We determine the biaxial strain in the (001) plane for which the volume per atom of BaCoCuAs2 (I-4m2) comes to 20.902 Å³, within 0.020 Å³, by a sequence of calculations with MACE-MPA-0 in MACE. At settings other than -3, -2, -1 and 0 %, no runs could be done.

The calculation at −1 % serves as a starting point and gives 20.784 Å³. The current result is too low, and stretching a crystal usually gives it more volume. This fixes the side on which the next setting is chosen. At 0 % the calculation gives 20.911 Å³. The deviation from the target is now within the tolerance, and the search is concluded. A value of exactly 20.902 Å³ corresponds, by interpolation, to about −0.07 %.